The aim is to identify, from 9 point defects in crystals that contain aluminium, a crystal whose maximum gap near the Fermi level equals 4.3 eV with a tolerance of 0.1 eV. Candidates are calculated one after another with PBEsol in VASP. Previously computed values of the distance to the site's neighbours are collected for all candidates in the following table.

| candidate | crystal structure | defect | mean distance to neighbours (Å) |
|---|---|---|---|
| Al3GaBiSb3 | Pmm2 | Si-doped, cell of 32 atoms | 2.655 |
| Sr3AlO4F | I4/mcm | Ca-doped, cell of 36 atoms | 2.795 |
| ScAl3O6 | P-3m1 | 16.7% Sn | 2.228 |
| Al5Ga3N8 | P3m1 | 11.1% Pb | 2.246 |
| KAlSiO4 | P31c | Ga-doped, cell of 42 atoms | 1.822 |
| AlIn4P5 | R3m | 5% Ge | 2.519 |
| ZnAl2O4 | spinel | In-doped, cell of 28 atoms | 2.085 |
| AlGaIn2O6 | P-6m2 | 25% Mg | 2.138 |
| GaAlAs2 | Cm | 6.25% Se, −0.8% biaxial strain in the (100) plane | 2.542 |

Earlier results for point defects in crystals that contain aluminium indicate that those with a larger distance to the site's neighbours mostly have a smaller maximum gap near the Fermi level, and this trend guides the choice of candidates. The first candidate, Si-doped Al3GaBiSb3, gives a maximum gap near the Fermi level of 0.3 eV. Since the result lies below the target, the next candidate should have a smaller distance to the site's neighbours. The choice is Ga-doped KAlSiO4 (1.822 Å), giving 4.3 eV. The target is reproduced within the tolerance, and this crystal is accordingly selected.